We look for the biaxial strain in the (010) plane that brings the maximum zone-centre phonon frequency without LO shift of FeSe2 (Pnnm) to 340.1 cm⁻¹, within 0.7 cm⁻¹, calculating each setting with LDA+U in VASP 6.6.1. The settings available for the runs are -1, 0, +1 and +2 %, and no others.

At +1 %, the first result is 337.5 cm⁻¹.

This falls short of the target. A second run at -1 % shows how the value responds, giving 348.9 cm⁻¹.

With -1 % and +1 % on either side of the target, we try 0 % in between and get 340.4 cm⁻¹.

This is within the tolerance, so the search ends here.